**Controlling the c-axis phonon-limited resistivity at 300 K of Ru (hcp) with the strain along [0001] under uniaxial stress**

The task is to find the strain along [0001] under uniaxial stress that gives Ru (hcp) a c-axis phonon-limited resistivity at 300 K of 5.5 μΩ cm within 0.1 μΩ cm. Each run is a PBEsol calculation in the unnamed plane-wave code. The set of possible settings is fixed: -2, -1, 0, +1 and +2 %.

I started at 0 %, which gives 5.1 μΩ cm.

The value is below the target. With a single point the direction is unknown, so I tried -1 % next, which gives 4.9 μΩ cm.

A straight line through the last two runs reaches the target at about +2.0 %. The nearest available setting is +2 %, which gives 5.9 μΩ cm.

Drawing a straight line through the last two results gives roughly +0.8 %. The next run is at +1 %, the nearest available setting, and gives 5.5 μΩ cm.

That meets the target within the tolerance, and the search ends there.